Here we search for one setting. What biaxial strain in the (0001) plane brings the volume per atom of Li2TaNbO6 (R3) to 12.13 Å³? We accept any result within 0.03 Å³. The runs use VASP with PBE. We can only run the calculation at a fixed set of settings. These are 0, +1, +2 and +3 %.

We start at 0 %. The result is 11.50 Å³. So far the value is too low. Since stretching a crystal usually gives it more volume, the search moves to +1 %. That run gives 11.70 Å³. A linear estimate gives about +3.2 %. We pick +3 %, the closest available setting. The run gives 12.12 Å³. That is within the tolerance, so the search ends.